## Finding a wanted band gap among crystals of space group C2/m

Find one of 14 crystals of space group C2/m whose band gap is 1.35 eV, within 0.10 eV. You compute the candidates one after another using PBE+D3(BJ) in VASP.

For each candidate we already know the formation energy from previous calculations, as the table shows.

```
candidate     formation energy (eV/atom)
InAgCl4                          −0.9630
GaCuCl4                          −0.8751
W2TeSe3                          −0.4195
NbS2Br2                          −1.0416
AlB3Sb4                           0.4158
ZnCd2Cl6                         −1.1732
TiSn2Se6                         −0.5615
ScAuI4                           −1.0178
CdSbS3                           −0.2678
Sc2Bi2As3Cl3                     −0.9791
PtSn2Se2S4                       −0.4818
LiBiI4                           −1.0113
AlAgCl4                          −1.2039
CuTe2C2N2                         0.4795
```

For crystals of space group C2/m, previous calculations show that formation energy and band gap mostly move in opposite directions. A higher formation energy thus points to a smaller band gap, and we choose accordingly. You start with ScAuI4, which gives 0.33 eV. The value is too low. Next is AlAgCl4, whose formation energy of −1.2039 eV/atom is lower, and the result is 2.95 eV. The last two points suggest, on a straight line, a formation energy of roughly −1.0903 eV/atom. Among the remaining crystals NbS2Br2 is closest, at −1.0416 eV/atom. Its result is 1.31 eV. NbS2Br2 yields 1.31 eV and meets the target. This takes three runs in total.